**Biaxial strain in the (001) plane as a control on the volume per atom of Ba2LaCu3O7 (Pmmm)**

Using PET-MAD-S 1.6 in UPET, we searched for the biaxial strain in the (001) plane giving a volume per atom of 13.37 Å³ for Ba2LaCu3O7 (Pmmm), to within 0.03 Å³. Runs were possible only at -2, -1, 0, +1 and +2 %.

The first run, at +1 %, gave 13.89 Å³. So far the value had been too high. As stretching a crystal usually gives it more volume, the search continued at 0 %, where the result was 13.72 Å³. A straight line through the last two runs reached the target at about -2.1 %. The nearest available setting was -2 %, which gave 13.39 Å³. This was within the tolerance, and the search ended after three runs.